Problem: at which strain along [001] under uniaxial stress does the transverse strain of FeWO4 (P2/c) reach 0.54 %, to within 0.05 %? We answer this with PET-OMat-S calculations in UPET. Keep in mind that calculations are available only at -1.6, -0.8, +0.8 and +1.6 %, so the answer has to be one of these settings.

At −0.8 %, the first calculation yields 0.28 %.

So far the result is too low. Recall that a crystal that is stretched in one direction usually shrinks across it. Following that, we try −1.6 % next and obtain 0.56 %.

That is within the tolerance, which ends the search after two runs.